Which of 14 crystals of space group Cm has a band gap of 4.90 eV, within 0.10 eV? The band gap is calculated for one candidate at a time with rSCAN in VASP. From earlier calculations, the candidates have the following mean nearest-neighbour distances.

```
candidate	mean nearest-neighbour distance (Å)
Ta3SbN4O4	1.945
In4AsP3	2.565
Ta3NbN4O4	1.951
GeSn3C2	2.276
WMoSb2P2	2.483
WMoSbAsP2	2.421
Ta3BiN4O4	1.966
MgTaVO6	1.813
Si3GeC2	1.980
GePb3C2	2.384
In2AsP	2.578
AlGaIn3As3P2	2.474
SiGe7	2.433
AlBN2	1.660
```

For crystals of space group Cm, earlier results indicate that the band gap mostly falls as the mean nearest-neighbour distance rises: a larger mean nearest-neighbour distance usually means a smaller band gap. This informs the selection.

Starting with GeSn3C2, the result is 0.00 eV.

To raise the result, AlBN2, with a smaller mean nearest-neighbour distance of 1.660 Å, is calculated next: 4.96 eV.

This crystal meets the criterion, and the search concludes after two runs.